We go through 11 crystals of space group Cm one at a time, computing the band gap with PBEsol in GPAW, until one lands within 0.07 eV of 1.55 eV. The structures come from an earlier relaxation with r2SCAN, a different method from the one used here. The table below gives the mean atomic mass, known in advance, for each candidate.

```
candidate	mean atomic mass (u)
SiGe2Pb	95.14
AlGaIn2Sb4	101.67
Zn3Cd5Se4S4	75.14
Ge2TeSe	87.96
Al5InAs5P	54.61
AlGaIn2As4	78.25
Al3Ga2P5	37.53
MgZnO2	30.42
Al2Ga3InAs6	68.96
Ga4Te2Se3S	80.31
AlGaIn2P4	56.28
```

For crystals of space group Cm, earlier results link a higher mean atomic mass to a smaller band gap in most cases. That guides which candidate comes next.

We begin the search at SiGe2Pb, which yields 0.00 eV. Too low. We pick Al3Ga2P5 with a lower mean atomic mass of 37.53 u and obtain 1.51 eV. That matches 1.55 eV, and the search ends with this crystal after two runs.